# Locating the biaxial strain in the (100) plane at which TiO2 (C2/m) reaches a target volume per atom

This section determines the biaxial strain in the (100) plane that gives TiO2 (C2/m) a volume per atom of 12.392 Å³, within 0.010 Å³, from MACE-MPA-0 calculations in MACE 0.3.16. The available settings are limited to -0.75, 0, +0.75 and +1.5 %.

The first run, at 0 %, gives 12.305 Å³.
The current value is too low. Since stretching a crystal usually gives it more volume, the next run uses +1.5 % and gives 12.489 Å³.
The last two runs define a straight line that meets the target at about +0.71 %. We therefore calculate at +0.75 %, the nearest option, which gives 12.397 Å³.
This lies within the tolerance of the target, and the search ends here.